**Which pressure gives Zn6Te2Se3S (P3m1) the right density**

At which pressure does Zn6Te2Se3S (P3m1) reach a density of 5.226 g/cm³, within 0.020 g/cm³? We answer that by running PBE calculations in Quantum ESPRESSO 7.5. We can only run it at 0, 1.5, 3 and 4.5 GPa, so those are the settings to pick from.

Starting at 0 GPa, we get 5.101 g/cm³. We know that pressure raises the density. With the current value too low, the sensible next step is 3 GPa, and that gives 5.365 g/cm³. If you draw a straight line through the last two points, it reaches the target near 1.4 GPa. So we go to 1.5 GPa, the closest available, and get 5.240 g/cm³. That's within the tolerance of the target, so we can stop here.